## Adjusting biaxial strain in its plane to reach a chosen film height in MoTe2 (single layer)

Which biaxial strain in its plane brings the film height of MoTe2 (single layer) to 3.498 Å, within 0.006 Å? Calculations with r2SCAN, done in GPAW, settle this. The choice of setting is limited to 0, +1.2, +2.4 and +3.6 %.

First run at 0 %. Result: 3.573 Å. Run 1 was at an end of the available range. The value was too high. The search continues on the one remaining side. Setting +2.4 % gives 3.516 Å.

From the last two runs, a straight line puts the target at about +3.2 %. At +3.6 %, the closest setting, the run gives 3.488 Å. The search ends without a match. The target 3.498 Å lies between the results for +2.4 % and +3.6 %. These are neighbouring settings. Both results miss the tolerance. Setting +3.6 % comes closest, at 3.488 Å. Linear interpolation gives about +3.2 %.